# Selecting from crystals of space group P3m1 that contain oxygen by shear modulus

Among 8 crystals of space group P3m1 that contain oxygen, one with a shear modulus of 61.4 GPa within 1.0 GPa is sought. rVV10 calculations in the unnamed plane-wave code, one candidate at a time. Known volumes per atom of the candidates, taken from earlier calculations, are listed below.

| candidate | volume per atom (Å³) |
|---|---|
| PtSO | 14.8 |
| PtSeO | 15.8 |
| Pt4Se3SO4 | 15.6 |
| PtTeO | 17.4 |
| W2MoO6 | 11.6 |
| Pt4SeS3O4 | 15.1 |
| ZnGe2SnO5 | 15.1 |
| HfZnGe2O5 | 15.2 |

Earlier results for crystals of space group P3m1 that contain oxygen show that a larger volume per atom mostly goes with a lower shear modulus. This guides the choice of candidates.

1. ZnGe2SnO5 first. Its shear modulus comes out as 13.6 GPa.
2. Since the target is undershot, the next candidate is W2MoO6, whose volume per atom is smaller at 11.6 Å³, and it returns 60.9 GPa.

Close enough to 61.4 GPa, so this is the crystal sought.